Calculations with SevenNet-0 (SevenNet) were used to establish which biaxial strain in the (110) plane brings the density of SrTe (rock salt) to 4.56 g/cm³, with a tolerance of 0.01 g/cm³. Only the settings -1.2, 0, +1.2 and +2.4 % were accessible in the calculations.

A value of 4.76 g/cm³ is obtained in the first run, at -1.2 %. Because stretching a crystal usually lowers its density, a result that is too high points to +1.2 % as the next setting. That run gives 4.63 g/cm³. The linear estimate based on the last two runs is about +2.5 %. Running at the nearest available setting, +2.4 %, yields 4.56 g/cm³. This lies within the tolerance, so the search ends here.